The effective hole mass of 11 crystals that contain germanium is not yet known. One with 0.313 mₑ, within 0.030 mₑ, is wanted. They are calculated one at a time with MS2 in GPAW. The crystal structures used here were relaxed beforehand with rev-vdW-DF2. The candidates and their band gaps from earlier calculations are listed in the table.

```json
[
  {"candidate": "GeSnO2", "structure": "Cmc2_1", "band gap (eV)": 1.49},
  {"candidate": "Ge5O6", "structure": "P2_1/c", "band gap (eV)": 2.26},
  {"candidate": "ScGe2SbS5", "structure": "P3m1", "band gap (eV)": 0.81},
  {"candidate": "Ge5Sn3TeSe7", "structure": "Pm", "band gap (eV)": 0.61},
  {"candidate": "GeSnO2", "structure": "Pmc2_1", "band gap (eV)": 0.64},
  {"candidate": "Ge4TeSeS2", "structure": "Pm", "band gap (eV)": 0.46},
  {"candidate": "GeSnSeS", "structure": "Pm", "band gap (eV)": 0.63},
  {"candidate": "GeSnTeSe", "structure": "Pm", "band gap (eV)": 0.31},
  {"candidate": "GeSnS2", "structure": "Pmc2_1", "band gap (eV)": 0.93},
  {"candidate": "Ge4TeSe2S", "structure": "Pm", "band gap (eV)": 0.61},
  {"candidate": "MgSi2GeO6", "structure": "R3", "band gap (eV)": 3.24}
]
```

Earlier results on crystals that contain germanium give a trend. Where the band gap is larger, the effective hole mass is mostly larger. The choice of candidate follows it.

The search starts with GeSnSeS, whose effective hole mass is 0.350 mₑ. The result lies above the target. Next is Ge5Sn3TeSe7, with a smaller band gap of 0.61 eV. It gives 0.341 mₑ. This crystal meets the target of 0.313 mₑ. The search stops here.